Locating the biaxial strain in the (0001) plane that yields a desired strain normal to the plane for Al2AsP (R3m)

Using tblite with GFN1-xTB, we search for the biaxial strain in the (0001) plane that brings the strain normal to the plane of Al2AsP (R3m) to -0.65 % within 0.10 %. No setting other than -2.4, -1.2, +1.2 and +2.4 % can be sampled.

At -1.2 %, the initial calculation yields 0.72 %. The value obtained so far is too high. It is known that a crystal that is stretched in a plane usually gets thinner across it, so the search moves to +2.4 % and obtains -1.35 %. From a straight line through the last two runs, the target lies near +1.2 %. Running at the nearest setting, +1.2 %, yields -0.69 %. The result is close enough to the target of -0.65 %, so no further runs are needed.